I looked for the pressure that brings the lattice parameter a of YScInN3 (C2/m) to 10.212 Å, within 0.010 Å, using PBEsol in Quantum ESPRESSO and trying one setting after another. Runs are possible only at 0, 4, 8, 12 and 16 GPa, so that is the set of settings to choose from.

The first run, at 0 GPa, gave 10.357 Å. The value so far was too high, and since pressure usually shortens the lattice parameters, the next setting had to lie on the side that corrects this. I chose 4 GPa, which gave 10.285 Å. On a straight line through the previous two points the target falls at about 8.1 GPa. Taking the nearest setting, 8 GPa, gave 10.218 Å. Since this lies within the tolerance, the search was complete after three runs.